**Finding the biaxial strain in the (001) plane that gives In6PtGe2O9 (Fm-3m) a chosen band gap**

The band gap of In6PtGe2O9 (Fm-3m) should come to 2.23 eV, within 0.01 eV. The question is which biaxial strain in the (001) plane achieves this. Runs with HSE06@PBE in GPAW are used to find out. The geometries were not relaxed in these runs. They had been relaxed with PBE before. Only 0, +0.5, +1 and +1.5 % can be used. Other settings are not available for runs.

The first run is at 0 %. It gives 2.26 eV.
No setting lies past the one used first. That first value was too high. The search can therefore move in one direction only. It moves to +0.5 %, which gives 2.23 eV.
The target is met. The search ends here, after two runs.